## Finding a crystal with a target band gap among crystals of three elements

The task is to pick out, from 14 crystals of three elements, one that has a band gap of 1.6 eV within 0.2 eV. We calculate the band gap for a single candidate at a time with HSEsol, run in VASP. The geometry of each crystal was taken from a previous relaxation, which used PBE as its method.

For each candidate the mean atomic mass is known in advance, as the following table shows.

| candidate | structure | mean atomic mass (u) |
|---|---|---|
| Ga4BAs5 | R3m | 66 |
| TaNbSe5 | Imma | 96 |
| Ge2Sb2S5 | Cm | 61 |
| ZrSiO4 | C2 | 31 |
| SnPb3O | Pm-3m | 151 |
| GaInAs2 | P-4m2 | 84 |
| TiPtGe | half-Heusler | 105 |
| MgCd3S4 | Amm2 | 61 |
| AlIn3Bi4 | P-43m | 151 |
| HgCdTe2 | P6_3mc | 142 |
| Hf3GeO8 | Cm | 61 |
| Na4Br3Cl | Pm-3m | 46 |
| Zn3WS6 | Fm-3m | 57 |
| Sr2CaO3 | P-3m1 | 44 |

To choose among the candidates, we rely on earlier results for crystals of three elements. In those, a higher mean atomic mass has mostly been accompanied by a smaller band gap.

Our first choice is AlIn3Bi4. Its band gap turns out to be 0.0 eV.

The result is too low. Following our rule, we turn to TiPtGe, which has a lower mean atomic mass of 105 u, and obtain 1.6 eV.

That is close enough to 1.6 eV, which makes this crystal the one we wanted. We needed two runs to find it.